# Finding the biaxial strain in the (001) plane that gives Ba2SrTi3O9 (P4mm) the wanted minimum direct gap

Calculations with Quantum ESPRESSO 7.5 at the PBEsol level are employed to determine the biaxial strain in the (001) plane at which the minimum direct gap of Ba2SrTi3O9 (P4mm) equals 2.56 eV within 0.03 eV. In practice this question can only be addressed at -2.4, -1.2, 0, +1.2 and +2.4 %, since these are the only settings at which runs are possible.

The search begins at +2.4 %, where the result is 1.97 eV. A value that is too low at the very end of the range leaves only the settings on one side to be tried, and the search accordingly moved to 0 %, where the result was 2.24 eV. A linear estimate based on the two latest runs gives roughly -2.8 %, and the calculation at the closest available setting, -2.4 %, returns 2.54 eV. This value is within the tolerance of the target, so no further runs were needed, and the search was complete after three runs.